**Adjustment of biaxial strain in the (001) plane to obtain a given band gap in CaS (rock salt)**

For CaS (rock salt), the biaxial strain in the (001) plane is sought at which the band gap equals 2.370 eV, with a tolerance of 0.005 eV. The values are obtained from calculations with optB88-vdW in VASP 6.6.1. Calculations can be performed only at the following settings: -1.5, -0.75, 0, +0.75 and +1.5 %.

An initial calculation at 0 % yields 2.356 eV. As the value is too low and the direction of change is not yet known, a second run at +0.75 % is performed, with a result of 2.373 eV. The run at +0.75 %, giving 2.373 eV, satisfies the target of 2.370 eV after two runs.